### Selection from crystals of space group P4/mmm that contain nickel by volume per atom

Among 15 crystals of space group P4/mmm that contain nickel, a crystal with a volume per atom of 11.1 Å³ within 0.1 Å³ is sought. The candidates are calculated one after another with MACE-MPA-0 in MACE.

Each candidate's mean atomic mass, already known, is given in the table below.

```
candidate,mean atomic mass (u)
V13Ni3,52
BeNiCu2,49
Al3Ni9C,48
TiCo2Ni,56
Fe5CoNiPt,74
Al2Ni9Ge,55
MnCo2Ni2CuPt2,93
Fe2CoNi4Pd,64
MnFeCo2Ni2Pt2,92
Ga2CoNi,64
Hf2VNi,117
InNi6Sn,73
AlCoNi6,55
Fe2Ni2N,49
MnNi6Pd5,78
```

Among crystals of space group P4/mmm that contain nickel, a higher mean atomic mass has been found in earlier results to go mostly with a larger volume per atom, and the selection was guided accordingly. The search is begun with MnNi6Pd5, giving 13.1 Å³. To lower the result, a crystal with a lower mean atomic mass is selected: V13Ni3 (52 u). Its calculation yields 12.9 Å³. The result lies above the target. Accordingly, Al3Ni9C, whose mean atomic mass of 48 u is lower, is calculated next and gives 11.1 Å³. The target of 11.1 Å³ is reached within the tolerance, and the search was completed after three runs with this crystal.